## Searching crystals with the zinc-blende structure for a chosen density

Which of 9 crystals with the zinc-blende structure has a density of 3.03 g/cm³, within 0.20 g/cm³? We calculate the density for one candidate at a time with PBE in VASP 6.6.1.

The table gives the known mean atomic mass of each candidate.

| candidate | mean atomic mass (u) |
|---|---|
| AuSb | 159.4 |
| FePb | 131.5 |
| SiSb | 74.9 |
| BePt | 102.0 |
| MgS | 28.2 |
| GdO | 86.6 |
| MoSn | 107.3 |
| AuAs | 135.9 |
| HgS | 116.3 |

Earlier results on crystals with the zinc-blende structure show mean atomic mass and density rising together in most cases. So a higher mean atomic mass points to a higher density.

The first candidate is HgS. Its density comes out as 7.15 g/cm³. The value is too high. Next comes SiSb, whose mean atomic mass is lower, at 74.9 u. It gives 4.22 g/cm³. The result exceeds the target, so a lower mean atomic mass is needed. MgS has 28.2 u and gives 2.03 g/cm³. No crystal was found. Judging by the results and the search rule, the wanted mean atomic mass lies between 28.2 u and 74.9 u. Every untried candidate falls outside this window. The nearest value came from MgS, with 2.03 g/cm³.